### Search over number of layers for a specified ionisation energy of WTe2 (P6_3/mmc)

This memo sets out a search for the number of layers giving WTe2 (P6_3/mmc) an ionisation energy of 4.763 eV within 0.004 eV, using MS2 calculations in VASP. The crystal structures were relaxed beforehand with rev-vdW-DF2. Only the settings 1, 2, 3 and 4 layers are available for calculation.

A first calculation at 3 layers yields 4.743 eV. That is too low. To establish the direction, a second run at 2 layers was made, giving 4.763 eV. That is close enough to the target, and the search stops at this point.